Screening crystals that contain zinc for a target minimum direct gap

Among 11 crystals that contain zinc, the search is for one with a minimum direct gap of 2.73 eV within 0.10 eV, using PBE calculations in GPAW 26.7.0, one candidate at a time. All calculations start from structures previously relaxed with PBEsol.

Known in advance, the mean atomic mass of the candidates is shown below.

\begin{tabular}{lr}
\hline
candidate & mean atomic mass (u) \\
\hline
Ca2ZnF6 (Immm) & 29 \\
ZnSiO3 (R-3) & 28 \\
ZnPbS2 (P-4m2) & 84 \\
MgZn3O4 (Pm) & 36 \\
Zn2Al3InO8 (R-3m) & 32 \\
Mg3Zn2CdTe6 (P31m) & 90 \\
MgZnCd2F8 (Immm) & 39 \\
HfZn2SnO6 (R3) & 52 \\
ZnCdSeS (Pmm2) & 72 \\
ZnCdTe2 (P3m1) & 108 \\
Na2Zn2SiSe (P4mm) & 47 \\
\hline
\end{tabular}

Among crystals that contain zinc, a higher mean atomic mass has mostly gone with a smaller minimum direct gap in earlier results. The choice of candidates follows this trend.

Starting with Ca2ZnF6, the calculation gives 5.44 eV. Since the result is above the target, the next candidate has a higher mean atomic mass. The choice is ZnPbS2 (84 u), which gives 1.61 eV. According to a straight line through the last two points, a mean atomic mass of about 68 u should meet the target. The closest remaining choice, ZnCdSeS at 72 u, gives 1.02 eV. Against the rule of thumb, ZnCdSeS takes the result further from the target. The mean atomic mass alone does not decide, and the search goes on. Since the result is below the target, the next candidate has a lower mean atomic mass. The choice is MgZnCd2F8 (39 u), which gives 3.62 eV. A straight line through the last two results puts the target at a mean atomic mass of about 50 u. Of those left, HfZn2SnO6 comes nearest (52 u), and it gives 2.76 eV. This crystal is the one the search was looking for, found after five runs.